# Finding the biaxial strain in the (0001) plane that sets the mean nearest-neighbour distance of ScInN2 (R-3m)

Which biaxial strain in the (0001) plane brings the mean nearest-neighbour distance of ScInN2 (R-3m) to 2.260 Å? We accept results within 0.002 Å. Each run is done with Quantum ESPRESSO at the PBEsol level. Only the settings -3.6, -2.4, -1.2 and 0 % are available for runs.

At -3.6 %, the first calculation gives 2.220 Å. So far the result is too low. From physics, stretching a crystal usually moves its atoms apart. The next setting is chosen on the side this points to. -2.4 % gives 2.233 Å. From a linear estimate, the target lies at about +0.1 %. We pick 0 %, the nearest available setting, and get 2.260 Å. That is within the tolerance of the target. The search ends here.